**Finding a crystal with a given substitution energy among tin-doped crystals**

The aim is to find which of 13 tin-doped crystals has a substitution energy of -0.8 eV, within 0.2 eV. The substitution energy is calculated with PET-OMat-S in UPET, one candidate at a time.

Earlier calculations provide the distance to the site's neighbours for every candidate. These values are collected in the following table.

| candidate | crystal structure | defect | mean distance to neighbours (Å) |
|---|---|---|---|
| Al7Cu | P2/m | Sn-doped, cell of 32 atoms | 2.95 |
| Na3SbO4 | P-43n | Sn-doped, cell of 32 atoms | 1.99 |
| Al3BiO6 | R3 | Sn-doped, cell of 40 atoms | 2.24 |
| In5As2P3 | Imm2 | Sn-doped, cell of 30 atoms | 2.62 |
| TiH2 | fluorite | Sn-doped, cell of 48 atoms | 2.42 |
| BaMg2Ge2 | I4/mmm | Sn-doped, cell of 25 atoms | 2.90 |
| Zn2PN3 | Cmc2_1 | Sn-doped, cell of 36 atoms | 2.03 |
| MoPb2 | P6_422 | Sn-doped, cell of 27 atoms | 3.27 |
| Al3In3SbAs3P2 | P31m | Sn-doped, cell of 36 atoms | 2.70 |
| Sc2O3 | C2/m | Sn-doped, cell of 30 atoms | 2.11 |
| LaYAl2O6 | R32 | Sn-doped, cell of 40 atoms | 2.06 |
| Sr3SiO | Pnma | Sn-doped, cell of 40 atoms | 3.48 |
| W2Si3Ge | I4_1md | Sn-doped, cell of 24 atoms | 2.76 |

The search is guided by a trend seen in earlier results for tin-doped crystals, where a larger distance to the site's neighbours mostly comes with a lower substitution energy.

The first candidate is Sn-doped Na3SbO4, and its substitution energy comes out as 1.9 eV.

The value is above the target. The next candidate therefore has a larger distance to the site's neighbours: Sn-doped In5As2P3, at 2.62 Å, gives 0.5 eV.

A straight line through the last two results puts the target at a distance to the site's neighbours of about 3.21 Å. Of the crystals left, Sn-doped MoPb2 comes nearest (3.27 Å), and it gives -0.7 eV.

This crystal meets the requirement, and the search is complete after three runs.